Using rigid-ion Morse in LAMMPS, we search for the pressure at which the lattice parameter a of BaTiO3 (cubic perovskite) lies within 0.0020 Å of 3.9854 Å. The setting cannot be varied freely here, because results can be obtained at 0, 2, 4 and 6 GPa and at no other values.

Starting at 0 GPa, we find 4.0025 Å. So far the value is too high. Since pressure usually shortens the lattice parameters, the next setting should lie on the side that corrects this, and we therefore try 4 GPa, which gives 3.9716 Å.

The straight line through the two latest runs meets the target at about 2.2 GPa. Taking the nearest available setting, 2 GPa, we find 3.9866 Å. Since this is close enough to the target of 3.9854 Å, no further runs are needed.